Goal: find the thickness of a film with (11-20) faces at which MgZn3Se2S2 (P3m1) has a mean nearest-neighbour distance of 2.3524 Å (±0.0020 Å). All runs used PBEsol in VASP. Runs are only available at 3.9, 5.9, 7.8 and 9.8 Å.

Starting at 7.8 Å: 2.3399 Å. Too low. With one point the direction is unclear, so a second run at 5.9 Å gives 2.3388 Å. The step went the wrong way. At 9.8 Å, on the other side, I get 2.3527 Å. Close enough to 2.3524 Å, so that ends the search after three runs.